Al4GaSb5 (Imm2): finding the share of Al replaced by In that gives a chosen volume per atom

The task is to find the share of Al replaced by In that gives Al4GaSb5 (Imm2) a volume per atom of 33.82 Å³, to within 0.20 Å³. The volume per atom is calculated with PBE+D4 in CP2K. The settings open to calculation are 0, 25, 50, 75 and 100 %.

The search starts at 0 %, where the value is 29.11 Å³. The opening run sat at one end of the range of settings. Its value is too low. This leaves only the settings on one side. The search continues with 50 %, which yields 31.36 Å³.

The direction was right, but the step was too short. At 100 %, further along, the value is 33.93 Å³. This value is close enough to the target of 33.82 Å³. No further run is needed. Interpolation puts the setting for exactly 33.82 Å³ at about 97.9 %.